Which of 8 crystals that contain silver has a longitudinal speed of sound of 3.766 km/s, within 0.020 km/s? We calculate the longitudinal speed of sound for one candidate at a time, with N12 in VASP 6.6.1. Known mean atomic masses of the candidates:

| candidate | structure | mean atomic mass (u) |
|---|---|---|
| Ag2HgSnTe3S | Cc | 118.74 |
| In3AgP2Te2 | P-4m2 | 96.18 |
| Ca2InAgSe4 | I-42m | 77.34 |
| Mg2InAgSe4 | I-42m | 73.40 |
| CaMgInAgSe4 | I-4 | 75.37 |
| LiGa2AgSe4 | I-4 | 71.27 |
| AlCd2AgSe4 | I-42m | 84.44 |
| AlAgSiS4 | I-4 | 41.60 |

Earlier results for crystals that contain silver show that those with a higher mean atomic mass mostly have a lower longitudinal speed of sound. This guides the choice.

We start with AlAgSiS4. Its longitudinal speed of sound comes out as 4.661 km/s. Above target. The next candidate, AlCd2AgSe4, has a higher mean atomic mass of 84.44 u and gives 3.769 km/s. The target of 3.766 km/s is met, and the search ends with this crystal.